# InN (rock salt): solving for the thickness of a film with (001) faces that yields a given mean nearest-neighbour distance

Goal of this workflow: a mean nearest-neighbour distance of 2.304 Å (within 0.001 Å) for InN (rock salt), reached by adjusting the thickness of a film with (001) faces. Each run is an r2SCAN calculation in VASP 6.6.1. You can choose from 4.7, 7, 9.3 and 11.6 Å. Other settings cannot be run.

The first run, at 9.3 Å, gives 2.315 Å.

Too high so far. A second run at 4.7 Å will show which direction to take, and it gives 2.304 Å. This meets the target within the tolerance. The search took two runs in total.